Here the question is which of 10 crystals of space group C2/m gives a shear modulus of 24 GPa. A deviation of 5 GPa is allowed. The shear modulus is calculated candidate by candidate, using PET-OMAD-S in UPET.

The table below shows the formation energy for each candidate. These values come from earlier calculations.

| candidate | formation energy (eV/atom) |
|---|---|
| ZrNbN2 | -1.641 |
| Sr2ZrHfN4 | -1.523 |
| Sc2AlInN4 | -1.261 |
| ScAlInN3 | -0.986 |
| MgSn2Pb3Te6 | -0.412 |
| Hf3NbN4 | -1.765 |
| VWSi4 | -0.500 |
| Li2ScAg2 | -0.141 |
| NbP2 | -0.785 |
| MgAu2SnSe4 | -0.331 |

Earlier results for crystals of space group C2/m show a trend. Those with a higher formation energy mostly have a lower shear modulus. This guides the choice.

1. Start with ScAlInN3. The calculation gives 120 GPa.
2. Too high. The next candidate needs a higher formation energy. That is Li2ScAg2, at -0.141 eV/atom. Its result is 21 GPa.

The search ends here. This crystal is the one sought.